The task is to find, among 10 crystals that contain mercury, one whose band gap is 1.25 eV to within 0.06 eV. Each candidate is calculated separately with HSE06@PBE in GPAW 26.7.0. The geometry of each crystal was taken from a previous relaxation with PBE. For all candidates, the mean atomic mass is known in advance:

| candidate | structure | mean atomic mass (u) |
|---|---|---|
| Zn3Hg3Pb2S8 | P3m1 | 91.8 |
| ZnHgS2 | R3m | 82.5 |
| Cs2HgPdI3Cl3 | Fmm2 | 106.0 |
| Hg4B3SbO10 | Cm | 62.0 |
| Zn2Hg2SeS3 | Pmm2 | 88.4 |
| SrHgTeO | Cmcm | 108.0 |
| Mg3Hg3Se5S | Cm | 91.8 |
| Zn3HgSe2S2 | Pmm2 | 77.3 |
| Zn2CdHg3S6 | P3m1 | 86.4 |
| Zn3HgS4 | P3m1 | 65.6 |

Among crystals that contain mercury, a higher mean atomic mass mostly goes with a smaller band gap, according to earlier results. We use this to choose the next candidate.

Our first choice is SrHgTeO, and its band gap is 0.73 eV. Too low. A lower mean atomic mass should help, so the next candidate is Zn3Hg3Pb2S8, with a mean atomic mass of 91.8 u. It gives 0.91 eV. Since the value is too low, we choose ZnHgS2, whose mean atomic mass is lower, at 82.5 u. Its result is 1.28 eV. This is the crystal we were looking for, so the search ends here.